The formation energy of crystals that contain calcium and a search for a set value

There are 12 crystals that contain calcium to choose from. We want one with a formation energy of −2.835 eV/atom, give or take 0.100 eV/atom. We calculate one candidate at a time with PBE+U in VASP.

For each candidate, the mean atomic mass is known in advance. The values are listed here.

| candidate | mean atomic mass (u) |
|---|---|
| Ca6Y2Cr4O15 (C2) | 32 |
| CaVF7 (P2_1/m) | 25 |
| Ca5EuAg3Si5 (Cm) | 58 |
| SrCaCr4O8 (Immm) | 33 |
| CaMn3Sn4O12 (Im-3) | 44 |
| SrCa2V2O8 (R-3m) | 31 |
| Ca2NiSn2O7 (P-42_1m) | 41 |
| Ca3Gd2Al9 (R3m) | 48 |
| Ca3MnGe2O8 (C2/c) | 32 |
| CaCoAgF6 (P-31c) | 36 |
| Ca3CoO4F (I4/mcm) | 29 |
| CaEu2Ga3Si3 (P6_3/mmc) | 71 |

Earlier results for crystals that contain calcium show a trend. Those with a higher mean atomic mass mostly have a higher formation energy. I used this to choose the next candidate. The search begins with CaVF7. Its formation energy is −3.220 eV/atom. The value is too low, so the next crystal needs a higher mean atomic mass. We try Ca3CoO4F (29 u) and get −2.868 eV/atom. This is within the tolerance of the target. So this is the crystal we were looking for.